This report covers a search among 9 crystals of space group I-4 for a band gap of 3.02 eV within 0.20 eV. Each candidate is calculated separately with PBE in ABINIT.

For each candidate, the formation energy from earlier calculations is as follows.

| candidate | formation energy (eV/atom) |
|---|---|
| BaSrRuSnO6 | -1.882 |
| Ga5Sb4As | -0.194 |
| SrZrTiPbO6 | -2.775 |
| SrHfTiPbO6 | -2.805 |
| Hf2SiGeO8 | -2.792 |
| Ga5As4P | -0.365 |
| ZrHfSi2O8 | -3.038 |
| SiGeO4 | -2.156 |
| Ba2WMoO8 | -2.611 |

Earlier results for crystals of space group I-4 show that those with a higher formation energy mostly have a smaller band gap. This guides the choice of candidates.

First candidate: SrZrTiPbO6. Calculated band gap: 2.54 eV.

Too low. Moving to a lower formation energy, ZrHfSi2O8 (-3.038 eV/atom) is calculated and yields 4.27 eV.

Linear estimate from the last two points: formation energy about -2.848 eV/atom. The closest remaining candidate is SrHfTiPbO6, at -2.805 eV/atom, which yields 2.62 eV.

Status after three runs: no crystal found. The results and the search rule place the formation energy of the wanted crystal between -3.038 eV/atom and -2.805 eV/atom, and no remaining candidate has a formation energy there. Closest so far: SrHfTiPbO6, with 2.62 eV.